This memo tracks a search: for Al2CO (P-6m2), what pressure brings the band gap to 2.019 eV within 0.010 eV? Each run uses PBEsol in VASP 6.6.1. For this study, runs are limited to 0, 3, 6 and 9 GPa, with nothing in between.

The first run, at 0 GPa, gives 1.788 eV. The starting run used an end-of-range setting, and the result undershot. Only one side is left to try, so 3 GPa comes next, with a result of 1.870 eV. From the last two runs, a linear estimate lands at about 8.5 GPa. The closest setting we can use is 9 GPa. Result: 2.026 eV. Good enough: it is inside the tolerance band around 2.019 eV, so no further runs are needed.